The aim is to find the strain along [100] under uniaxial stress at which Nb2Cr2CN (P4mm) attains a uniaxial stress of 5.437 GPa (tolerance 1.000 GPa). Calculations with PBE in CP2K are used to answer this. Results can be obtained at -3, -1.5, +1.5 and +3 %. Intermediate or additional settings are not available.

The first run, at −3 %, gives −14.099 GPa. At this stage the result is too low. It is known that more stretching needs more tensile stress. The search therefore moves to −1.5 %, where the value is −6.713 GPa. A linear estimate from the last two results places the target near +1.0 %. At +1.5 %, the closest setting available, the value is 5.992 GPa. This meets the target within the tolerance. The search concludes after three runs.